The aim is to find, among 12 crystals of space group P4/nmm, a crystal whose maximum zone-centre phonon frequency without LO shift is 264 cm⁻¹ to within 20 cm⁻¹. Each candidate is calculated in turn with PBEsol using Quantum ESPRESSO 7.5.

Each candidate comes with a known mean atomic mass, listed here.

| candidate | mean atomic mass (u) |
|---|---|
| GaAlN2 | 31.18 |
| SrAgSF | 61.64 |
| LaClO | 63.45 |
| LiBeP | 15.64 |
| Na2InH4ClO4 | 22.02 |
| ZrSiSe | 66.09 |
| KMgSb | 61.72 |
| TiVC | 36.94 |
| TiVAs | 57.91 |
| NaMgAs | 40.74 |
| CuW | 123.69 |
| RbAgS | 75.13 |

Since earlier results for crystals of space group P4/nmm show that a higher mean atomic mass mostly comes with a lower maximum zone-centre phonon frequency without LO shift, that relation is used to decide which candidate to try.

For the first candidate, LiBeP, the calculated maximum zone-centre phonon frequency without LO shift is 628 cm⁻¹. As the result lies above the target, the search continues with GaAlN2, where the mean atomic mass is higher at 31.18 u, and obtains 714 cm⁻¹. This is a step away from the target for GaAlN2, which the rule of thumb did not predict, so the mean atomic mass is not the whole story. The search continues with the remaining candidates. Being too high, this calls for a candidate with a mean atomic mass that is higher. NaMgAs, at 40.74 u, gives 308 cm⁻¹. The result is too high, so a crystal whose mean atomic mass is higher comes next. That is TiVAs (57.91 u), which gives 319 cm⁻¹. For TiVAs the value went the wrong way despite the rule of thumb, which shows that the mean atomic mass alone does not decide the outcome. Even so, the search goes on. Being too high, this calls for a candidate with a mean atomic mass that is higher. SrAgSF, at 61.64 u, gives 310 cm⁻¹. As the result lies above the target, the search continues with KMgSb, where the mean atomic mass is higher at 61.72 u, and obtains 268 cm⁻¹. Since this meets the target value 264 cm⁻¹, the search is finished.